A search was made for the strain along [0001] under uniaxial stress at which the band gap of CuI (wurtzite) equals 1.418 eV to within 0.007 eV, using MS2 as implemented in GPAW. Calculations are available only at 0, +1, +2 and +3 %, so the search is confined to these settings.

A first run at 0 % produces 1.468 eV.

With the first run placed at one end of the range of settings and its result too high, the remaining candidates all lay on one side, and the following run, at +2 %, gave 1.403 eV.

With the target enclosed by the runs at 0 % and +2 %, the search continues at +1 %, where the value is 1.437 eV.

No available setting meets the target of 1.418 eV within the tolerance. It falls between the results of the adjacent settings +1 % and +2 %, of which +2 % comes closest with 1.403 eV. Linear interpolation between them places the target at roughly +1.6 %.